# The minimum direct gap of crystals of three elements: a screening for a target value

Out of 11 crystals of three elements, one is sought whose minimum direct gap equals 2.7 eV within 0.1 eV. The minimum direct gap is computed candidate by candidate with PBE+U in GPAW 26.7.0. Before these calculations, all structures had been relaxed with PBE. The following table gives the known mean atomic mass of each candidate.

| candidate | mean atomic mass (u) |
|---|---|
| TaVO5 (Pm) | 45 |
| Ta3VO10 (Pm) | 54 |
| CrFeO3 (R32) | 31 |
| MgGeO2 (P3m1) | 32 |
| VInO4 (Cmmm) | 38 |
| ZnBe3O4 (Amm2) | 20 |
| Ta3NbO10 (Pm) | 57 |
| TaVSe5 (Pm) | 90 |
| LiCoO2 (P6_3mc) | 24 |
| TaCuO3 (Cmcm) | 58 |
| Be3CdO4 (Amm2) | 25 |

Among crystals of three elements, a higher mean atomic mass mostly goes with a smaller value of the minimum direct gap, according to earlier results. The search uses this relation.

The first candidate is TaVSe5. Its minimum direct gap comes out as 0.6 eV. Too low a value calls for a lower mean atomic mass. The candidate VInO4, with 38 u, is calculated next and gives 0.9 eV. Since the result is too low, a candidate with a lower mean atomic mass is chosen. ZnBe3O4 has a mean atomic mass of 20 u and gives 3.6 eV. The last two results define a straight line that meets the target at a mean atomic mass near 26 u. The candidate Be3CdO4, with 25 u, comes closest. The calculation gives 2.3 eV. Drawing a straight line through the two latest results gives a mean atomic mass of roughly 23 u. Among those left, LiCoO2 lies nearest, at 24 u. It yields 2.7 eV. It meets the target of 2.7 eV within the tolerance. The search ends after five runs.